Finding the pressure at which PbBi2Te4 (I-4m2) reaches a target lattice parameter c

To find the pressure that gives PbBi2Te4 (I-4m2) a lattice parameter c of 12.1509 Å (within 0.0300 Å), I ran a series of optB88-vdW calculations in SIESTA. Of all the settings one might want, only 0, 1.5, 3 and 6 GPa can actually be computed.

At 3 GPa the result is 12.3858 Å. The value so far is too high. Since pressure usually shortens the lattice parameters, the next setting to try is 6 GPa, which gives 12.1313 Å. This result is close enough to 12.1509 Å, and the search ends after two runs. Exactly 12.1509 Å would lie at about 5.77 GPa, judging by interpolation between the runs.